At what biaxial strain in the (0001) plane does the band gap of ZrS2 (CdI2 type) reach 0.38 eV, to within 0.01 eV? We answer this with calculations using LDA in Elk. The crystal structures had been relaxed with PBE+D3(BJ) before these calculations were carried out. The runs are restricted to -2.4, -1.6, -0.8 and 0 %, and no other settings can be used.

A first run at −1.6 % yields 0.43 eV.
Since the value is too high and one run cannot indicate the direction, we try 0 % next. This gives 0.53 eV.
A linear estimate from the last two runs puts the target at about −2.40 %. The nearest setting we can use is −2.4 %, giving 0.38 eV.
This result is close enough to the target, so no further runs are needed.